Which of 9 sheets that contain hafnium has an effective hole mass of 0.272 mₑ, within 0.003 mₑ? Each candidate is calculated in turn. The calculations use r2SCAN+D3(BJ) in VASP. Earlier calculations supply the band gap. The table gives it for every candidate.

| candidate | form | band gap (eV) |
|---|---|---|
| Hf3SeS5 | 3 layers | 1.4 |
| ZrHf2TiS8 | 2 layers | 0.9 |
| HfS2 | single layer | 1.7 |
| ZrHfTiS6 | single layer | 1.1 |
| ZrHf2Se6 | single layer | 0.9 |
| HfSeS | 5 layers | 0.9 |
| Hf2Se3S | 3 layers | 0.9 |
| HfSe2 | 4 layers | 0.9 |
| ZrHf2TiBr4N4 | single layer | 1.8 |

Among sheets that contain hafnium, a larger band gap mostly goes with a larger effective hole mass. Earlier results show this. The choice of candidate follows from it.

A first calculation for ZrHfTiS6 gives 0.241 mₑ.

The result is below the target. So a crystal with a larger band gap comes next: Hf3SeS5, at 1.4 eV. It yields 0.273 mₑ.

That is the crystal looked for. No further candidates are needed.